I look among 10 crystals of four elements for one with an effective hole mass of 2.0 mₑ, to within 0.1 mₑ. Each candidate is calculated in turn with PBE in SIESTA 5.4.2.

Table of band gap for the candidates, taken from earlier calculations:

| candidate | structure | band gap (eV) |
|---|---|---|
| Tl9SbAs2S9 | P3m1 | 1.3 |
| SrPbBi4O8 | Amm2 | 0.9 |
| KLiTa2O6 | R32 | 2.4 |
| NaLaZr2O6 | I-42m | 3.5 |
| Hf2SiSnO8 | Cmm2 | 2.6 |
| Mn3ZnSe3S | Pm | 0.4 |
| ZrHf2SiO8 | I-4m2 | 4.1 |
| Al2Ga2AsP3 | Pm | 1.2 |
| Zr2SiSnO8 | I-4m2 | 3.4 |
| Al2GaBAs4 | P-42m | 0.6 |

In earlier results for crystals of four elements, band gaps and effective hole masses mostly rise together, a larger band gap with a larger effective hole mass. That guides which candidate I try. I begin with Mn3ZnSe3S and get 0.3 mₑ. The result is too low. Next is Hf2SiSnO8, with a band gap of 2.6 eV, which is larger. It gives 2.0 mₑ. This is the crystal I was looking for, and the search ends after two runs.